Sought is a crystal among 17 crystals of space group C2/m whose minimum direct gap lies within 0.20 eV of 4.18 eV. Calculations use LDA (VWN) in FLEUR MaX-R8.1, one candidate after another. The crystal structures were relaxed beforehand with another method, PBE+D3(BJ). Each candidate's mean atomic mass is listed here:

| candidate | mean atomic mass (u) |
|---|---|
| ZrHf3S8 | 73.6 |
| SbBr3 | 90.4 |
| InAuBr4 | 105.2 |
| GaAuBr4 | 97.7 |
| Mg2ZnCl6 | 36.3 |
| ZnCdCl4 | 53.3 |
| MgZnCl4 | 38.6 |
| MgCdCl4 | 46.4 |
| PtSnS4 | 73.7 |
| Mo2SeS3 | 61.2 |
| HfSeS | 96.5 |
| Sb2S3 | 67.9 |
| ScAuBr4 | 93.6 |
| AuBiCl4 | 91.3 |
| CaCdBr4 | 78.7 |
| ZrHfO4 | 55.6 |
| ZrPtS4 | 69.1 |

Earlier results for crystals of space group C2/m show that those with a higher mean atomic mass mostly have a smaller minimum direct gap. This guides the choice of the next candidate.

1. First comes SbBr3. Its minimum direct gap is 2.07 eV.
2. Too low. Next is ZrHfO4, chosen for its lower mean atomic mass of 55.6 u, and it gives 4.16 eV.

Here the crystal meets the target of 4.18 eV, and no further candidates need checking.